**Looking among crystals of space group C2/m for one with a given minimum direct gap**

Among 10 crystals of space group C2/m, I looked for one with a minimum direct gap of 3.942 eV (within 0.100 eV), calculating the candidates one after another with PBEsol in FLEUR MaX-R8.1. The geometries used here come from an earlier relaxation with HSE06.

The mean atomic mass, known beforehand for all candidates, is given in the table below.

```
candidate  mean atomic mass (u)
KTlO                      86.49
Ba2LaTaO6                 69.05
Sc2O3                     27.58
Sr2CuAuO4                 62.47
Ba2Sn3O8                  58.37
Ta2O5                     63.13
Ba2YTaO6                  64.05
SiO2                      20.03
Sc2Se3                    65.37
La2ScAlO6                 44.58
```

For crystals of space group C2/m, earlier results show that the minimum direct gap is mostly smaller where the mean atomic mass is higher, so the search follows that trend.

1. The search begins with Ba2YTaO6, for which the minimum direct gap is 3.566 eV.
2. The result is too low, so a crystal whose mean atomic mass is lower comes next. That is Ba2Sn3O8 (58.37 u), which gives 2.805 eV.
3. This is a step away from the target for Ba2Sn3O8, which the rule of thumb did not predict, so the mean atomic mass is not the whole story. The search continues with the remaining candidates. Being too low, this calls for a candidate with a mean atomic mass that is lower. La2ScAlO6, at 44.58 u, gives 4.040 eV.

This crystal fits the requirement, so no further candidates need to be checked.